### Finding the biaxial strain in the (11-20) plane that gives AlP (NiAs type) the mean nearest-neighbour distance we want

For AlP (NiAs type), we look for the biaxial strain in the (11-20) plane that brings the mean nearest-neighbour distance to 2.503 Å, within 0.002 Å. Each run uses r2SCAN in the unnamed code. The settings we can actually compute are -2.25, -1.5, -0.75 and 0 %, and that is the full list.

Running first at 0 %, we get 2.520 Å. Right now we are too high. Here the physics helps: stretching a crystal usually moves its atoms apart. That points us to -0.75 %, which gives 2.503 Å. That is within the tolerance, so we stop here after two runs.